The objective is to find, among 11 crystals that contain arsenic, a crystal whose minimum direct gap is 1.305 eV within 0.070 eV. Each candidate is calculated separately with mBJ in VASP. Structural relaxation was carried out in advance with PBE, not with the method used for the values reported here. Known values of the mean atomic mass for the candidates are as follows.

```
candidate	mean atomic mass (u)
Al4As3P (I-42m)	45.5
B4SbAsP2 (R3m)	37.7
LiZr2AsO6 (P4/mmm)	36.0
Sr4As2O (I4/mmm)	73.8
AlIn2AsN4 (I-42m)	48.4
Ga4As3P (I-42m)	66.8
AlGa2As3 (P3m1)	65.2
In4As3P (I-42m)	89.4
NaBeAs (half-Heusler)	35.6
Al2Ga4As3P3 (Cm)	54.2
In4SbAs2P (P-42m)	95.2
```

Earlier results for crystals that contain arsenic show that those with a higher mean atomic mass mostly have a smaller minimum direct gap. This guides the choice of the next candidate. The initial candidate is LiZr2AsO6, which gives 1.858 eV. Since the result exceeds the target, the next candidate should have a higher mean atomic mass. This is AlIn2AsN4 (48.4 u), which gives 1.263 eV. The search is therefore complete, with this crystal as the result after two runs.